Ce2AlRuO6 (P4/mmm): the pressure that gives a wanted lattice parameter c

At which pressure does the lattice parameter c of Ce2AlRuO6 (P4/mmm) reach 3.7929 Å, within 0.0020 Å? Calculations with PBEsol in VASP 6.6.1 answer this. The calculations are limited to 0, 2.5, 5 and 10 GPa.

Starting at 0 GPa, we obtain 3.8180 Å.

Because pressure usually shortens the lattice parameters, a result that is too high points to 2.5 GPa. That run gives 3.8049 Å.

A straight line through the last two runs reaches the target near 4.8 GPa. The nearest available setting, 5 GPa, gives 3.7924 Å.

The target, 3.7929 Å, is met within tolerance, and the search ends.